# Tuning the in-plane stress of CdHgTeS (R3m) by biaxial strain in the (0001) plane

The aim is to find the biaxial strain in the (0001) plane at which the in-plane stress of CdHgTeS (R3m) reaches -1.48 GPa, within 0.20 GPa. This is determined by a series of PBE calculations in the unnamed plane-wave code. Calculations are available only at the following settings: -3, -1.5, +1.5 and +3 %.

The first run, at +1.5 %, gives 0.95 GPa.

So far the value is too high. It is known that more stretching needs more tensile stress. The search therefore moves to -1.5 %, and the result is -1.07 GPa.

The last step moved in the right direction but not far enough. The next run is therefore made further on, at -3 %, and gives -2.23 GPa.

The settings -3 % and -1.5 % are neighbours, and the target of -1.48 GPa lies between their results, but neither result is within the tolerance. The closer of the two is -1.5 %, with -1.07 GPa. A linear interpolation between them reaches the target at about -2.0 %.